Target: a volume per atom of 17.526 Å³ for NbVO5 (Pnma), within 0.020 Å³, to be reached by adjusting the biaxial strain in the (001) plane. Runs use MACE-MPA-0+D3(BJ) in MACE 0.3.16. Runs are possible only at 0, +1.2, +2.4 and +3.6 %.

Starting at 0 %: 17.119 Å³. Stretching a crystal usually gives it more volume. With the current value too low, that points to +2.4 %, which gives 17.399 Å³. A linear estimate from the last two runs points to about +3.5 %. The closest available setting, +3.6 %, gives 17.527 Å³. Close enough to 17.526 Å³, and the search stops here.